Finding the pressure that gives GaAlAs2 (R3m) the lattice parameter c we want

We run VASP with PBEsol on GaAlAs2 (R3m) and change the pressure until the lattice parameter c lands on 19.510 Å, within 0.009 Å. The settings we can actually compute are 0, 0.5, 1, 1.5 and 2 GPa, and that is the full list.

We start at 1 GPa and get 19.558 Å. Right now we are too high. Here the physics helps: pressure usually shortens the lattice parameters. That points us to 2 GPa, which gives 19.473 Å. If we draw a straight line through the last two points, it reaches the target near 1.56 GPa. We run the closest available setting, 1.5 GPa, and get 19.515 Å. We now hit 19.510 Å within the tolerance, which finishes the search after three runs.